Calculations with PET-OMAD-S in UPET 0.3.1 are used to determine the biaxial strain in the (001) plane at which the mean nearest-neighbour distance of ZrTiO4 (I-4m2) equals 1.9806 Å, within 0.0007 Å. The settings at which a calculation may be performed are restricted to -1.6, -0.8, 0, +0.8 and +1.6 %.

First, the calculation is carried out at 0 %. The result is 1.9782 Å. The next setting is fixed by the observation that stretching a crystal usually moves its atoms apart. As the present value is too low, the run is made at +0.8 %. It gives 1.9807 Å.

This is within the tolerance, and the search is ended. If the results are interpolated, exactly 1.9806 Å is expected at about +0.768 %.